# Target electronic permittivity across crystals of two elements

This search looks for an electronic permittivity of 2.803, within 0.100, among 12 crystals of two elements, calculating one candidate at a time with PBE in VASP 6.6.1. Earlier calculations give the band gap of each candidate:

| candidate | band gap (eV) |
|---|---|
| AlF3 (ReO3 type) | 7.41 |
| BaO2 (I4/mmm) | 2.34 |
| MgC2 (I4/mmm) | 1.76 |
| GeO2 (P6_322) | 3.10 |
| AgCl (rock salt) | 0.92 |
| Sc2O3 (P6/mmm) | 1.41 |
| SnS2 (I-42d) | 1.92 |
| RbF (CsCl type) | 5.89 |
| GeO2 (R32) | 3.14 |
| InF3 (ReO3 type) | 3.58 |
| KO (P-62m) | 2.11 |
| SiC (P-6m2) | 0.61 |

Within crystals of two elements, earlier results indicate that the electronic permittivity is mostly lower where the band gap is larger. This guides which candidate comes next.

For MgC2, the first candidate, the electronic permittivity comes out as 4.401.

Since the result lies above the target, InF3 comes next, with a larger band gap of 3.58 eV. Its value is 2.120.

Drawing a straight line through the two latest points gives a band gap near 3.04 eV, so GeO2 (P6_322) (3.10 eV) is next. It gives 2.655.

This is too low, so the next candidate has a smaller band gap: BaO2, at 2.34 eV. It gives 3.527.

The search ends without a match. The results so far and the rule that guided the search indicate that the wanted crystal should have a band gap between 2.34 eV and 3.10 eV, but no untried candidate falls in that range. The closest result was that of GeO2 (P6_322), at 2.655.